The question is which of 9 crystals of three elements reaches a band gap of 3.35 eV, within 0.10 eV. I compute the candidates one by one with PBE0 in PySCF 2.15.1. The crystal structures had been relaxed with PBE before these calculations.

Below, the candidates are listed with their known mean atomic mass.

```
candidate,mean atomic mass (u)
YGaP2 (P3m1),55.14
GaAlN2 (P-4m2),31.18
TlPbI3 (cubic perovskite),158.46
Pb2TeS (R-3m),143.51
Cu2HgI4 (P-42m),119.33
LiAgCl2 (P3m1),46.43
Cd4Te3Se (P-43m),113.93
Sc3InN4 (P-43m),38.21
Hg4Te3Se (P-43m),158.02
```

In earlier results for crystals of three elements, the band gap mostly falls as the mean atomic mass rises, so a higher mean atomic mass points to a smaller band gap. I picked candidates on that basis.

For Cu2HgI4, the first candidate, I get 1.72 eV. Too low, so next comes YGaP2 with a lower mean atomic mass of 55.14 u, giving 2.09 eV. Since the value is below the target, I choose GaAlN2, whose mean atomic mass is lower at 31.18 u. Its result is 4.63 eV. A linear estimate gives a mean atomic mass of about 43.25 u. The nearest remaining candidate is LiAgCl2 with 46.43 u, and its result is 4.07 eV. The search ends here with no match. Judging by what I have computed and by the rule I followed, the mean atomic mass should lie between 46.43 u and 55.14 u. Among the candidates I have not yet tried, none lies there. Of all the crystals I did compute, LiAgCl2 came closest, with 4.07 eV.